### Matching a wanted transverse strain in RuO4 (C2/c) by changing the strain along [001] under uniaxial stress

The task is to find the strain along [001] under uniaxial stress at which RuO4 (C2/c) has a transverse strain of 0.207 %, within 0.040 %. I use rev-vdW-DF2 calculations in VASP for it. The available runs cover -1.6, -0.8, +0.8 and +1.6 %, with nothing in between.

The first run, at -1.6 %, gives 0.400 %. So far the value comes out too high. I choose +0.8 % next because a crystal that is stretched in one direction usually shrinks across it, and it gives -0.182 %. A straight line through the last two runs reaches the target at about -0.80 %. The nearest setting available is -0.8 %, and it gives 0.189 %. It falls within the tolerance, which ends the search after three runs.